Target: a minimum direct gap of 4.91 eV ± 0.01 eV for Cs3LuBr6 (Fm-3m), by adjusting the pressure. Calculations: r2SCAN, GPAW 26.7.0. The calculations can be run at 0, 0.5, 1 and 1.5 GPa and at no other settings.

At 0 GPa, the calculation gives 4.77 eV.
Since the first run already sat at the end of the range and fell short of the target, only settings on one side are left. Next is 1 GPa: 4.90 eV.
With this result inside the tolerance, the search is complete.